For LaMnGa2 (P4/mmm), the question is which biaxial strain in the (001) plane brings the in-plane stress to -1.0 GPa within 0.1 GPa. Calculations with PBEsol in GPAW 26.7.0 were used to find out. It should be said that runs could only be carried out at -2.4, -1.2, +1.2 and +2.4 %, and no intermediate settings were considered.

A first run was made at -2.4 %, and the result is -1.3 GPa. It is known that more stretching needs more tensile stress. As the result up to this point was too low, this pointed towards +1.2 %, which gave 1.4 GPa.

The target is bracketed by the runs at -2.4 % and +1.2 %, and the run at -1.2 %, in between, gives -1.0 GPa. The result is within the tolerance of the target, so the search finished after three runs.